For Cu3Pd (P4/mmm), the pressure giving a density of 10.324 g/cm³ (within 0.010 g/cm³) is determined by a series of PBEsol runs in VASP. Calculations are available for 0, 1.5, 3 and 4.5 GPa only.

Starting at 0 GPa, a value of 10.084 g/cm³ is obtained.

It is known that pressure raises the density. As the current value is too low, 1.5 GPa is run next and gives 10.167 g/cm³.

A straight line through the last two runs reaches the target at about 4.3 GPa. The nearest available setting, 4.5 GPa, gives 10.328 g/cm³.

The target of 10.324 g/cm³ is met within the tolerance, and the search is stopped.